## Search for a target band gap among crystals that contain indium

Which of 15 crystals that contain indium has a band gap of 2.75 eV, to within 0.10 eV? The band gap is obtained candidate by candidate from PBE calculations in CP2K 2026.2. The crystal structures were relaxed beforehand with LDA.

The following table gives the known mean atomic mass of every candidate.

| candidate | mean atomic mass (u) |
|---|---|
| TaInPb2O6 (P4/mmm) | 81 |
| Al2GaInO6 (P-3m1) | 33 |
| Sc2AlInO6 (R3) | 33 |
| YInAgAu3 (R3m) | 150 |
| ScAlIn2O6 (Cm) | 40 |
| ScInCu2O4 (C2/m) | 44 |
| AlGa2InAs4 (Cm) | 73 |
| In4Sb2AsN (R3m) | 99 |
| In2SiSnO6 (I4/m) | 47 |
| GaInNi4 (P-6m2) | 70 |
| Hf2InAg (P4mm) | 145 |
| AlInO3 (R3c) | 38 |
| GaInSb2 (P3m1) | 107 |
| GaInSb2 (R3m) | 107 |
| AlGaIn4N6 (P3m1) | 53 |

In earlier work on crystals that contain indium, crystals with a higher mean atomic mass were mostly found to have a smaller band gap. The search uses this tendency to select candidates.

For the first candidate, GaInNi4, the calculation gives 0.00 eV. A result below the target calls for a crystal with a lower mean atomic mass. The next candidate, Al2GaInO6 (33 u), gives 2.89 eV. As the result exceeds the target, the next candidate has a higher mean atomic mass. This is AlInO3, at 38 u, which gives 2.68 eV. With its result inside the tolerance, this crystal is the one sought, and no further candidates are examined.